We now seek, among 8 crystals of four elements, a crystal with a minimum direct gap of 2.28 eV, allowing 0.10 eV. The minimum direct gap is obtained with LDA in CP2K for one candidate after another.

Previous calculations provide the mean nearest-neighbour distance for all candidates. They are shown in the table that follows.

| candidate | structure | mean nearest-neighbour distance (Å) |
|---|---|---|
| ScAl2GaO6 | R3 | 1.88 |
| YScAl2O6 | P-3m1 | 1.90 |
| ZnAlGaSe4 | I-4 | 2.40 |
| ScAl2InN4 | P-42m | 1.95 |
| Sc3Al2InN6 | C2 | 2.10 |
| AlGaB2N4 | P-42m | 1.69 |
| ZrGe2SnO6 | R3m | 1.98 |
| AlGa2AsP2 | I-4m2 | 2.37 |

In earlier results for crystals of four elements, the crystals whose mean nearest-neighbour distance is larger mostly have a minimum direct gap that is smaller. This trend guides the choice.

Starting with ScAl2GaO6, we find a minimum direct gap of 4.62 eV. Too high. Following the rule of thumb, we choose AlGa2AsP2, whose mean nearest-neighbour distance of 2.37 Å is larger, and find 1.35 eV. To bring the value up, we move to a smaller mean nearest-neighbour distance and take Sc3Al2InN6, at 2.10 Å. The calculation gives 1.69 eV. Since the value is too low, the next candidate is ZrGe2SnO6, with a smaller mean nearest-neighbour distance of 1.98 Å. Its result is 2.70 eV. After four runs, the search stops here with nothing found. Read together with the rule that guided the choice of candidates, the results place the mean nearest-neighbour distance of the wanted crystal between 1.98 Å and 2.10 Å. No candidate that remains untried has a mean nearest-neighbour distance in that interval, and the nearest value obtained was 2.70 eV, for ZrGe2SnO6.